For Si (diamond), the thickness of a hydrogen-capped film with (110) faces is sought at which the band gap equals 1.50 eV, within 0.04 eV. Calculations with HSE06@PBE, carried out in GPAW, provide the answer. All structures used here were first relaxed with PBE. Calculations can be performed only at the following settings: 3.9, 7.7, 11.6 and 15.5 Å.

The first run, at 11.6 Å, gives 1.62 eV. This is too high. Since a single run does not show in which direction to proceed, a second run is made at 7.7 Å. It gives 1.88 eV. The last step went in the wrong direction, so the next run is made on the other side, at 15.5 Å. It gives 1.51 eV. It agrees with the target of 1.50 eV within the tolerance, which concludes the search.

The following table gives all runs in the order in which they were made.

| thickness (Å) | band gap (eV) |
|---|---|
| 11.6 | 1.62 |
| 7.7 | 1.88 |
| 15.5 | 1.51 |